## Finding the biaxial strain in the (0001) plane that gives AlCuO2 (R-3m) a target volume per atom

The task is to find the biaxial strain in the (0001) plane that gives AlCuO2 (R-3m) a volume per atom of 10.183 Å³, to within 0.030 Å³. The runs use PET-OMat-S in UPET 0.3.1. Calculations are available only at the following settings: -3, -2, -1 and 0 %.

At -1 %, the result is 10.027 Å³. So far the result is too low. It is known that stretching a crystal usually gives it more volume. The search therefore continues with 0 % and obtains 10.199 Å³. This lies within the tolerance of the target, so the search ends after two runs. Interpolating between the runs puts the exact value of 10.183 Å³ at about -0.09 %.